At which share of Ti replaced by Hf does the density of TiB2 (P6/mmm) reach 11.5 g/cm³, within 0.3 g/cm³? Calculations with PBEsol in VASP 6.6.1 answer this. At settings other than 0, 25, 50, 75 and 100 %, no runs can be done.

First run: 0 %, giving 4.6 g/cm³. With the first run at a limit of the range and its value too low, the remaining choices all lie on one side. The run at 50 % yields 8.2 g/cm³.

Drawing a straight line through the last two points puts the target near 96 %, so 100 % comes next and gives 11.4 g/cm³. The target of 11.5 g/cm³ is met within the tolerance, and the search is complete after three runs.